Among 16 single layers, a crystal is sought whose electron affinity equals 5.063 eV, within 0.050 eV. Each candidate is calculated in turn with LDA in SIESTA 5.4.2. Before these calculations, all structures had been relaxed using PBE+D3(BJ). Known from earlier calculations, the band gap of the candidates is as follows.

```
candidate    band gap (eV)
NaLiNb2Br12          1.367
Bi5SbTe9             0.950
Sc2Te3               0.387
NbS2Cl2              1.566
GaGeTe               0.836
Zr2HfTiS8            0.665
MnBi2Te4             0.633
ScAgBr4              1.233
In4Se3S              1.651
GeP                  1.621
MgAu2SiS4            1.891
Zr2HfSe6             0.369
CrBr2                0.211
Sb2Se3               0.803
Ga8Se7S              2.009
CaAsTe3              0.719
```

For single layers, earlier results indicate that the electron affinity is mostly smaller where the band gap is larger. This trend guides the choice. The first candidate is In4Se3S, with a calculated electron affinity of 4.565 eV. A smaller band gap is needed after this low result, and ScAgBr4, at 1.233 eV, is calculated next, giving 4.937 eV. According to a linear estimate from the last two results, the target corresponds to a band gap of about 1.091 eV. The nearest remaining candidate is Bi5SbTe9, at 0.950 eV, which yields 4.492 eV. With Bi5SbTe9, the value moves away from the target despite the rule of thumb, so the band gap cannot be all that counts. The search proceeds. A smaller band gap is needed after this low result, and Sc2Te3, at 0.387 eV, is calculated next, giving 5.037 eV. This crystal is therefore the one sought, and the search ends.